This section searches for the pressure at which Ba2ZnWO6 (Fm-3m) has an isotopically pure lattice thermal conductivity at 300 K of 4.5 W/(m K), within 0.1 W/(m K). The runs use PBEsol in VASP 6.6.1. The data set covers 0, 2, 4 and 8 GPa and no intermediate settings.

A first calculation at 0 GPa yields 4.0 W/(m K).

A first run at the edge of the range gave a value that was too low. Because settings remain on one side only, 4 GPa is tried next. It gives 5.1 W/(m K).

The last two runs, joined by a straight line, point to about 1.8 GPa. The nearest setting available is 2 GPa, and it gives 4.5 W/(m K).

This is within the tolerance, so the search ends here.

In the order in which they were made, the runs described above are as follows.

```
pressure (GPa)  lattice thermal conductivity at 300 K, single isotopes (W/(m K))
0                                                                            4.0
4                                                                            5.1
2                                                                            4.5
```